## Screening crystals of space group P2/m for a set formation energy

This search runs through 10 crystals of space group P2/m, one r2SCAN calculation in GPAW at a time, until a formation energy of -0.268 eV/atom, within 0.050 eV/atom, turns up. The search can draw on the mean atomic mass, known for all candidates and listed below.

```
candidate   mean atomic mass (u)
VCuI2F                        77
Y6ScAlN8                      45
SrCaN                         47
PdSnTe2S2                     91
Ir3WO8                        74
NbCuBr2F                      67
CuAu3Sb4                     143
Sn6Te5Se                     119
Ta5W3                        182
Al8CoNi4Cu                    41
```

For crystals of space group P2/m, earlier results link the two properties: where the mean atomic mass is higher, the formation energy is mostly higher too. That pattern steers the search.

First up is SrCaN, yielding -0.758 eV/atom. Since the value lies below the target, we choose VCuI2F for its higher mean atomic mass, 77 u. Its result is -1.074 eV/atom. VCuI2F goes the wrong way, which shows that the mean atomic mass alone does not decide the outcome. We carry on. To raise the value, we try CuAu3Sb4, with a mean atomic mass of 143 u, which is higher. It returns 0.019 eV/atom. A linear estimate from the last two results points to a mean atomic mass near 126 u. The closest candidate left is Sn6Te5Se, at 119 u, which yields -0.275 eV/atom. This crystal fits the target, and the search finishes after four runs.